Suppose we need a longitudinal speed of sound of 3.74 km/s, within 0.08 km/s, and have 11 crystals of space group P3m1 to choose from. Using PBEsol in VASP 6.6.1, we calculate the longitudinal speed of sound of one candidate after another.

The table below lists the volume per atom of every candidate, taken from earlier calculations.

```json
[
  {"candidate": "HfCdN2", "volume per atom (Å³)": 13.40},
  {"candidate": "Zn2CdHgS4", "volume per atom (Å³)": 22.06},
  {"candidate": "Si2Sn", "volume per atom (Å³)": 24.52},
  {"candidate": "GaIn2N3", "volume per atom (Å³)": 14.12},
  {"candidate": "MgCd2S3", "volume per atom (Å³)": 24.03},
  {"candidate": "GaIn5As3P3", "volume per atom (Å³)": 25.89},
  {"candidate": "Cd2HgTe3", "volume per atom (Å³)": 34.36},
  {"candidate": "GaInSb2", "volume per atom (Å³)": 31.58},
  {"candidate": "MgHg2S3", "volume per atom (Å³)": 24.48},
  {"candidate": "Rb2KNb3O9", "volume per atom (Å³)": 13.21},
  {"candidate": "Zn2HgSeS2", "volume per atom (Å³)": 22.29}
]
```

Earlier results for crystals of space group P3m1 show that those with a larger volume per atom mostly have a lower longitudinal speed of sound. We use this to guide the choice.

1. Starting with MgCd2S3, we get a longitudinal speed of sound of 4.59 km/s.
2. Too high. We pick a crystal with a larger volume per atom, GaInSb2 (31.58 Å³), and get 3.70 km/s.

So this is the crystal we wanted, found after two runs.